This memo sets out a search for the biaxial strain in the (0001) plane giving Na2TaNbO6 (R3) a density of 5.17 g/cm³ within 0.01 g/cm³, using PET-OMat-S calculations in UPET 0.3.1. Only the settings -1.5, -0.75, 0, +0.75 and +1.5 % are available for calculation.

At 0 % the result is 5.13 g/cm³.

With the current result too low, the search moves to -0.75 %, because stretching a crystal usually lowers its density. The new value is 5.19 g/cm³.

No available setting is acceptable. The results for -0.75 % and 0 %, adjacent in the range, lie either side of the target of 5.17 g/cm³ but both outside tolerance. -0.75 % gives the nearer value, 5.19 g/cm³, and linear interpolation suggests about -0.50 %.